## Finding the biaxial strain in the (100) plane that gives Ba2HfTiO6 (P4/mmm) a chosen volume per atom

The question is which biaxial strain in the (100) plane gives Ba2HfTiO6 (P4/mmm) a volume per atom of 13.72 Å³, with a tolerance of 0.03 Å³. Runs with MACE-MPA-0 in MACE settle it. Our calculations admit no settings other than -1.6, -0.8, 0, +0.8 and +1.6 %.

We begin at 0 % and obtain 14.02 Å³.

So far the value is too high. Given that stretching a crystal usually gives it more volume, the search turns to −1.6 %, where the calculation yields 13.73 Å³.

With this value inside the tolerance, the search stops. It takes two runs in all.